I wanted to know at which share of P replaced by Sb the band gap of AlInAsP (P3m1) would come to 0.15 eV, within 0.02 eV. This was worked out with LDA calculations in Quantum ESPRESSO 7.5. The crystal structures used here had been relaxed beforehand with PBE. We were able to run the calculations at 0, 33.3, 66.7 and 100 % and at no other settings.

At 100 %, the first calculation gave 0.00 eV. The value from the first run was too low, and that run had been made at one end of the range of settings. This left only settings on one side, and of these 33.3 % was run next, giving 0.39 eV. A linear estimate based on the last two runs gave about 74 %. The run at the nearest available setting, 66.7 %, gave 0.15 eV. At 66.7 % the value was 0.15 eV, which met the target. The search took three runs.